Suppose we need the minimum direct gap of Ge (diamond) to be 1.739 eV, within 0.040 eV. Calculations with PBE in CP2K tell us which thickness of a hydrogen-capped film with (001) faces achieves this. Calculations are available only at the following settings: 5.7, 7.1, 8.5 and 10 Å.

The search opens with a run at 10 Å, which gives 0.947 eV.

The opening run was placed at the edge of the range of settings. Its result fell short of the target, which leaves only the settings on one side to explore. Moving to 8.5 Å gives 1.083 eV.

The last step went the right way but not far enough, so we go on to 7.1 Å, which gives 1.413 eV.

Continuing in the same direction to 5.7 Å gives 1.746 eV, as the previous step had not gone far enough.

The result lies within the tolerance of the target value, so no further runs are needed.

The following table gathers the runs described in this section, arranged in the order in which they were performed.

```
thickness (Å)	minimum direct gap (eV)
10	0.947
8.5	1.083
7.1	1.413
5.7	1.746
```